At which pressure does the mean nearest-neighbour distance of Ti2NbAlC2 (P3m1) reach 2.2100 Å, within 0.0020 Å? Calculations with PBE in the unnamed plane-wave code answer this. Runs are available only at 0, 3, 6, 9 and 12 GPa.

The first run, at 0 GPa, gives 2.2521 Å. 6 GPa is run next, because the value is too high and pressure usually brings the atoms closer together. It gives 2.2302 Å. From a straight line through the last two runs, the estimate is 11.5 GPa. The run at 12 GPa, nearest to it, gives 2.2110 Å. The result is within tolerance, which ends the search after three runs.